# Picking one of the crystals of three elements by its minimum direct gap

The search runs over 15 crystals of three elements. The target minimum direct gap is 1.35 eV, within 0.05 eV. One candidate at a time gets a vdW-DF-cx calculation in SIESTA 5.4.2.

From earlier calculations, we already know the volume per atom of each candidate. Here they are.

```
candidate,structure,volume per atom (Å³)
ZnSiN2,Pna2_1,10.42
ZrSeS,P6_3mc,23.84
ZnCdP4,F222,20.41
Ge2SeS,P2_1/m,22.35
CdSiAs2,I-42d,24.41
SnSeS,P3m1,24.82
BiSeCl,P6_3mc,29.42
MgCdTe2,R3m,34.59
ZnSnO2,P2_1/m,15.30
GaCuS2,R-3m,19.61
ZnPbS2,Cm,23.53
CaZnTe2,R-3m,27.81
ZnGeO2,Cmc2_1,11.67
Mg3Cd2O5,I4/mmm,11.40
Rb2TiCl6,Fm-3m,26.77
```

Here is a rule of thumb for crystals of three elements. When the volume per atom is larger, the minimum direct gap is mostly smaller. Earlier results support this, and we use it to choose.

We start with Mg3Cd2O5. The result is 2.02 eV. The result is too high, so the next volume per atom should be larger. GaCuS2 has 19.61 Å³. It gives 1.38 eV. This meets 1.35 eV within the tolerance. So the search has found its crystal.